Screening crystals of space group P4/mmm for a chosen effective hole mass

Goal: among 13 crystals of space group P4/mmm, a crystal with an effective hole mass of 0.456 mₑ (within 0.050 mₑ). Each candidate was run singly with r2SCAN in VASP 6.6.1. The calculations started from structures already relaxed with PBEsol. Values of minimum direct gap from earlier calculations, one per candidate:

```
candidate   minimum direct gap (eV)
YScAl2N4                       0.89
Li5AgSO2                       2.91
ZrTiPb2O6                      1.99
HfTi2Pb3O9                     1.96
CsPbBrCl2                      2.01
Sc2BiBrO4                      2.72
HfTiSn2O6                      1.38
La2ScAlO6                      3.41
KLuSn2O6                       2.88
Ba3Hf2SnO9                     3.65
YScN2                          0.39
Rb4HCl3                        4.00
Sr3HfTi2O9                     2.57
```

Guide for the choice: in earlier results for crystals of space group P4/mmm, those with a larger minimum direct gap mostly also had a larger effective hole mass. The first crystal calculated was Rb4HCl3, with a result of 2.071 mₑ. To bring the value down toward the target, a smaller minimum direct gap was tried: YScAl2N4, at 0.89 eV, which gave 0.334 mₑ. From a straight line through the last two points, the target lay at a minimum direct gap of about 1.11 eV. HfTiSn2O6, at 1.38 eV, was the closest match left, and it gave 0.367 mₑ. The last two results, joined by a straight line, placed the target near a minimum direct gap of 2.70 eV. The nearest candidate left, Sc2BiBrO4 at 2.72 eV, was run next and gave 1.272 mₑ. Too high, so a crystal with a smaller minimum direct gap was taken next: HfTi2Pb3O9 (minimum direct gap 1.96 eV). It gave 0.446 mₑ. Its result lay within the tolerance, so this was the crystal looked for. The search ended after five runs.